### Matching a required band gap within a set of crystals that contain gallium

Which of 13 crystals that contain gallium has a band gap of 4.574 eV, within 0.100 eV? The band gap is calculated with GLLB-SC in GPAW 26.7.0, one candidate at a time. These calculations use geometries relaxed earlier with r2SCAN. The table gives the mean atomic mass of every candidate, already known before the search.

```
candidate    structure  mean atomic mass (u)
Al3GaAs2P2          Pm                    45
Al2GaSbAs2       I-4m2                    66
Ga2O3             Pbcn                    37
MgGa2O4           Imma                    33
Ga2InP3           P3m1                    58
AlGaIn2AsP3       Amm2                    62
Ga6As5P             Cm                    69
Al3Ga2InN6          Cm                    35
GaAlSb2            R3m                    85
AlGa4In3P8          Pm                    56
AlGa2N3           P3m1                    35
Ga2Se3            Pnma                    75
GaAlN2           I-42d                    31
```

Within crystals that contain gallium, earlier results suggest that a higher mean atomic mass mostly means a smaller band gap. Candidates picked with that in mind. Run 1: AlGa2N3, with a band gap of 3.815 eV. Too low, so next a crystal with a lower mean atomic mass: GaAlN2 (mean atomic mass 31 u), which gives 4.632 eV. This is the crystal sought (target 4.574 eV). Search stopped after two runs.